Tuning the mean nearest-neighbour distance of MgAgSb (half-Heusler) by share of Sb replaced by Bi

For MgAgSb (half-Heusler), the share of Sb replaced by Bi is sought at which the mean nearest-neighbour distance equals 2.8699 Å to within 0.0040 Å. The runs use PBEsol in GPAW. Calculations can be done at 0, 25, 50, 75 and 100 % and at no other setting.

The first value, obtained at 50 %, is 2.8215 Å. The result falls short of the target, and a single run gives no direction. A second run at 100 % yields 2.8697 Å. This is within the tolerance, and the search ends.